We sought the biaxial strain in the (001) plane at which the volume per atom of TiCo (CsCl type) reached 12.9 Å³ to within 0.1 Å³, using MEAM calculations in LAMMPS 22 Jul 2025. Runs were possible only at -3, -1.5, 0, +1.5 and +3 %.

A first run at 0 % gave 12.5 Å³. +1.5 % came next and gave 12.7 Å³. It was chosen because the value had been too low and stretching a crystal usually gives it more volume. A linear estimate from the last two runs put the target near +3.0 %, so we ran at +3 %, the closest setting available. It gave 13.0 Å³. This met the target of 12.9 Å³ within the tolerance after three runs in total.